We look for the biaxial strain in the (001) plane at which CoAgAu2 (Pmm2) has a density of 14.060 g/cm³, within 0.006 g/cm³, using PBE calculations in VASP. Calculations are available only at the following settings: 0, +0.5, +1 and +1.5 %.

The search begins at 0 %, with a result of 14.155 g/cm³. So far the result is too high. It is known that stretching a crystal usually lowers its density. The search therefore continues with +1 % and obtains 14.064 g/cm³. Here the result meets the tolerance, and the search ends.